Finding the biaxial strain in the (100) plane that gives BPO4 (I-4) the wanted volume per atom

I wanted to find the biaxial strain in the (100) plane at which BPO4 (I-4) had a volume per atom of 11.0 Å³, to within 0.1 Å³, and ran optB88-vdW calculations in CP2K 2026.2 to find it. The set of settings open to calculation was -1.5, 0, +1.5 and +3 %, and nothing else.

At 0 %, the first result was 10.4 Å³.

The result so far was too low, and stretching a crystal usually gives it more volume. That pointed to +1.5 % as the next setting, which gave 10.7 Å³.

The last two runs, joined by a straight line, pointed to about +3.0 %. The closest setting I could use was +3 %, and it gave 11.0 Å³.

That matched the target of 11.0 Å³ within the tolerance, so I stopped.